Target longitudinal speed of sound in crystals that contain germanium

Using PBEsol in the unnamed code, the longitudinal speed of sound is calculated for candidates from 9 crystals that contain germanium in turn until one lies within 0.080 km/s of 5.037 km/s.

The table lists the volume per atom of each candidate, taken from earlier calculations.

| candidate | structure | volume per atom (Å³) |
|---|---|---|
| Mn3Ge2Pb | P6/mmm | 15.8 |
| MnFe2Ge | Heusler | 11.1 |
| BaSrRh4Ge4 | C2/m | 19.4 |
| Ge3C | P3m1 | 17.0 |
| Ru8SiGe7 | R3 | 13.9 |
| Si2GeSn3N8 | Pm | 13.7 |
| RuWGe2 | Heusler | 14.3 |
| ThGeTe | I4/mmm | 26.3 |
| ZrTiSi3Ge | C2 | 15.5 |

The candidates are crystals that contain germanium. For such crystals that contain germanium, earlier results link a larger volume per atom with a lower longitudinal speed of sound in most cases. The choice relies on this link. Ru8SiGe7 is calculated first and gives 5.670 km/s. Since the value is above the target, a crystal with a larger volume per atom is chosen next. This is Ge3C (17.0 Å³), which gives 5.318 km/s. Joining the two most recent results by a straight line indicates a volume per atom of about 19.5 Å³. Among those left, BaSrRh4Ge4 (19.4 Å³) lies nearest and gives 4.439 km/s. No remaining candidate has a volume per atom between 17.0 Å³ and 19.4 Å³, which is where the results and the search rule place the wanted crystal. The search therefore ends without a match after three runs. Of the crystals computed, Ge3C came closest, with 5.318 km/s.